Which pressure puts the mean nearest-neighbour distance of MgCd2SnO4 (P4mm) at 2.114 Å, within 0.002 Å? Calculations with PBE in the unnamed code settle it. Runs are only available at 0, 2.5, 5, 7.5 and 10 GPa.

Starting at 0 GPa: 2.156 Å. The value is too high, and since pressure usually brings the atoms closer together, the next run uses 5 GPa. It gives 2.130 Å. A straight line through the last two runs reaches the target at about 8.1 GPa. The nearest available setting is 7.5 GPa, which gives 2.121 Å. The last two runs, joined by a straight line, put the target near 9.4 GPa. The closest available, 10 GPa, gives 2.113 Å. That is within the tolerance, so the search stops here.